Finding the biaxial strain in the (0001) plane that gives Cs2ZnSeSO6 (R-3m) the wanted volume per atom

Question: which biaxial strain in the (0001) plane brings the volume per atom of Cs2ZnSeSO6 (R-3m) to 16.79 Å³, within 0.01 Å³? We use PBEsol calculations in VASP to find out. You can run the calculation at -0.5, 0, +0.5 and +1 %, but at no other setting.

We start at -0.5 %. The result is 16.73 Å³. With 0 % we get 16.79 Å³. We chose this setting because the last value was too low and stretching a crystal usually gives it more volume. This is close enough to 16.79 Å³. We stop after two runs.